The task is to find a strain along [100] under uniaxial stress for Ni3Sn2Bi2 (Cm). At that strain along [100] under uniaxial stress, the volume per atom should be 19.84 Å³, within 0.01 Å³. Calculations with SevenNet-0 in SevenNet 0.13.0 answer this. The settings at which a calculation may be performed are restricted to -2, -1, 0, +1 and +2 %.

The search begins at 0 %. There the value is 19.80 Å³. So far the result was too low. It is known that stretching a crystal usually gives it more volume. That pointed to +2 % as the next setting. The run gave 19.90 Å³. A linear estimate from the last two runs points to about +0.8 %. The run at +1 % is the nearest possible. Its value is 19.85 Å³. The target is met within the tolerance. That ends the search after three runs.